At which pressure does the lattice parameter a of Bi2Se3 (R-3m) come to 4.01 Å, within 0.01 Å? This is determined by calculations with MACE-MPA-0+D3(BJ) in MACE. The search is confined to 0, 1.5, 3 and 6 GPa, since runs are possible at these settings only.

The first run, at 0 GPa, gives 4.14 Å. The result so far is too high, and pressure usually shortens the lattice parameters. On that basis the search continues with 1.5 GPa, which returns 4.11 Å. The last two runs, joined by a straight line, point to roughly 6.5 GPa. Run at 6 GPa: 4.02 Å. This is within tolerance of the target, and the search ends.

All runs from this section are given below in order of execution.

```
pressure (GPa)	a (Å)
0	4.14
1.5	4.11
6	4.02
```